## Searching point defects in crystals that contain silicon for a target maximum atomic orbital moment

The search asks which of 12 point defects in crystals that contain silicon has a maximum atomic orbital moment of 0.026 μB, within 0.001 μB. The maximum atomic orbital moment is calculated with PBEsol+SOC in VASP, one candidate at a time. Structural relaxation was done in a separate, earlier step with HSE06, and the values here were computed on the resulting structures.

Values of the maximum atomic spin moment for all candidates, taken from earlier calculations, appear in the following table.

| candidate | crystal structure | defect | max. spin moment of an atom (μB) |
|---|---|---|---|
| HfSiO4 | I4_1/amd | 25% V | 0.999 |
| SiO2 | P3_221 | Na-doped, cell of 27 atoms | 0.383 |
| ZnSiO3 | R3m | 4.76% N | 0.491 |
| Y2Si2O7 | C2/m | B-doped, cell of 33 atoms | 0.529 |
| CdSiP2 | I-42d | Mn-doped, cell of 40 atoms | 4.080 |
| Si3Bi2O9 | P6_3/m | Ti-doped, cell of 28 atoms | 0.793 |
| SiN2 | Pa-3 | Rh-doped, cell of 48 atoms | 0.422 |
| Si3Sn3N8 | C2 | Sn vacancy (site 2 of 2), cell of 27 atoms | 0.513 |
| ZrSiO4 | I4_1/amd | V-doped, cell of 48 atoms | 0.993 |
| Ni2SiO4 | spinel | Pt-doped, cell of 28 atoms | 1.555 |
| Lu2Si2O7 | P4_12_12 | Si vacancy, cell of 43 atoms | 0.712 |
| SiGe4SnN8 | I-4 | Ge vacancy, cell of 27 atoms | 0.520 |

Among point defects in crystals that contain silicon, earlier results indicate that a larger maximum atomic spin moment mostly goes with a larger maximum atomic orbital moment, so the search was steered by the maximum atomic spin moment of each candidate. Calculating Na-doped SiO2 first yields a maximum atomic orbital moment of 0.002 μB. That result is too low, so the next candidate is a crystal with a larger maximum atomic spin moment: HfSiO4 with 25% V, whose maximum atomic spin moment is 0.999 μB. It gives 0.036 μB. According to a linear estimate based on the last two results, a maximum atomic spin moment of about 0.818 μB should meet the target. Of the remaining candidates, Ti-doped Si3Bi2O9 lies closest at 0.793 μB, and the calculation returns 0.003 μB. To bring the value up, the search turns to V-doped ZrSiO4, which has a larger maximum atomic spin moment of 0.993 μB. Its result is 0.033 μB. The search therefore closed without finding a suitable crystal. Both the rule that guided it and the values obtained so far suggest a maximum atomic spin moment between 0.793 μB and 0.993 μB, yet none of the candidates still untried lies within those bounds. The value for V-doped ZrSiO4, 0.033 μB, was the closest one reached.